Which of 10 crystals that contain nickel has a density of 9.1 g/cm³, within 0.3 g/cm³? The density is calculated for one candidate at a time with PBE in the unnamed code.

Each candidate's mean atomic mass, known beforehand, is given in the table below.

| candidate | mean atomic mass (u) |
|---|---|
| Rb2NiO2 (I4/mmm) | 52.3 |
| MnGaNi2 (Heusler) | 60.5 |
| Ni3Ag2Ru5 (Cmmm) | 89.7 |
| Co3NiSiGe (Pm) | 56.0 |
| CoNi5CuPt (I2_12_12_1) | 76.4 |
| FeNiW6 (Pm-3) | 152.2 |
| Co3NiPtSi5 (P4mm) | 57.1 |
| NiRu3 (P-6m2) | 90.5 |
| NaLaNi2O4 (Amm2) | 42.9 |
| Be12Ni (I4/mmm) | 12.8 |

The choice is guided by earlier results for crystals that contain nickel, in which a higher mean atomic mass is mostly accompanied by a higher density. The first calculation, for NiRu3, yields 11.4 g/cm³. The result exceeds the target. The next candidate is therefore CoNi5CuPt, whose mean atomic mass is lower at 76.4 u, and it yields 10.8 g/cm³. Linear estimation from the last two results points to a mean atomic mass near 36.4 u. NaLaNi2O4, whose mean atomic mass is 42.9 u, is the closest left, and it gives 5.3 g/cm³. From the last two results, a linear estimate suggests a mean atomic mass of about 66.0 u. The remaining candidate nearest to this is MnGaNi2 (60.5 u), giving 8.2 g/cm³. The mean atomic mass of the wanted crystal should lie between 60.5 u and 76.4 u, on the evidence of the results so far and the rule behind the search. No untried candidate is to be found there, so the search stopped after four runs. The nearest result was 8.2 g/cm³, for MnGaNi2.